### Band gap of BN (P6_3/mmc) as a function of pressure

The aim is to find the pressure at which the band gap of BN (P6_3/mmc) reaches 3.29 eV, within 0.01 eV. This is determined by calculations with LDA (VWN) in FLEUR MaX-R8.1. The atomic positions and cell parameters were fixed at the result of a preceding relaxation with rev-vdW-DF2. The set of admissible settings is restricted to 0, 0.5, 1 and 2 GPa.

The first run, at 0 GPa, gives 3.36 eV. At the extreme setting used first, the computed value is too high. The remaining settings lie on a single side, and 1 GPa is taken next. It gives 3.23 eV. A linear estimate based on the last two results places the target near 0.54 GPa. The run is made at the closest available setting, 0.5 GPa, and yields 3.29 eV. This is sufficiently close to 3.29 eV, and the search concludes at this point.